We seek, among 14 crystals that contain gallium, a crystal with a band gap of 1.63 eV to within 0.10 eV. Each candidate is calculated in turn with PBE, using Quantum ESPRESSO.

The mean atomic mass is already known for every candidate and is listed in the table below.

| candidate | structure | mean atomic mass (u) |
|---|---|---|
| GaIn2SbN4 | Cm | 59.64 |
| ScGaO3 | P6_3/mmc | 32.54 |
| Ga5In2As7 | R3m | 78.76 |
| NaGaO2 | Pna2_1 | 31.18 |
| Ga2Pt | antifluorite | 111.51 |
| AlGa2SbAs2 | Cm | 73.01 |
| GaIn3Se5S | P1 | 84.11 |
| GaCd2CuS4 | Cm | 60.79 |
| TaNbGa2N4 | P3m1 | 58.67 |
| YGa3N4 | Pc | 44.26 |
| GaAl3N4 | P6_3mc | 25.84 |
| YSc2GaN4 | P4/mmm | 38.07 |
| YGaH2O4 | Pm | 28.08 |
| AlGa2In3P6 | P31m | 58.06 |

Earlier results for crystals that contain gallium show that those with a higher mean atomic mass mostly have a smaller band gap. This guides the choice among the candidates.

For the first candidate, GaCd2CuS4, the band gap is found to be 0.00 eV. Since the result falls short of the target, we turn to a lower mean atomic mass and take NaGaO2, with 31.18 u, which gives 2.86 eV. On a linear estimate from the last two results, the target corresponds to a mean atomic mass of roughly 43.91 u. The closest remaining candidate is YGa3N4, at 44.26 u, which yields 1.74 eV. The value is above the target, and the next candidate is therefore AlGa2In3P6, whose mean atomic mass of 58.06 u is higher. Its result is 0.85 eV. The search ends after four runs without a crystal that meets the requirement. Both the values obtained and the guiding rule indicate that a mean atomic mass between 44.26 u and 58.06 u would be needed, yet no untried candidate has a mean atomic mass in that range. Of the crystals examined, YGa3N4 came nearest, with 1.74 eV.